**Selecting among crystals that contain ruthenium by transverse speed of sound**

The question is which of 12 crystals that contain ruthenium has a transverse speed of sound of 0.617 km/s, within 0.060 km/s. The transverse speed of sound is calculated for one candidate at a time, with SevenNet-l3i5 in SevenNet.

Earlier calculations give the mean nearest-neighbour distance of each candidate. The table lists them.

| candidate | structure | mean nearest-neighbour distance (Å) |
|---|---|---|
| Sr2HfRuO6 | C2/m | 2.13 |
| GaRu | CsCl type | 2.63 |
| FeRu2Bi | Heusler | 2.75 |
| Al4Co2RhRu | I4/mmm | 2.52 |
| Al3CoNiRu | P-3m1 | 2.49 |
| FeRu2Sn | Heusler | 2.68 |
| Co2NiRuSi8 | P4/mmm | 2.33 |
| KRu2BiO6 | P4/mmm | 2.13 |
| BaSrRu2O6 | P4/mmm | 2.17 |
| LaRu3SiGe | P6_3/mmc | 2.62 |
| NiRu5Si3Ge3 | Imm2 | 2.55 |
| Al6NiRh2Ru3 | Immm | 2.57 |

Earlier results for crystals that contain ruthenium help here. In them, mean nearest-neighbour distance and transverse speed of sound mostly move in opposite directions. The choice of candidate follows from this.

1. We start with Al4Co2RhRu. The calculation gives 3.405 km/s.
2. Since the result is too high, the next candidate has a larger mean nearest-neighbour distance. It is FeRu2Bi, whose mean nearest-neighbour distance is 2.75 Å. The calculation gives 0.609 km/s.

The search is complete. FeRu2Bi reaches 0.609 km/s, within the tolerance.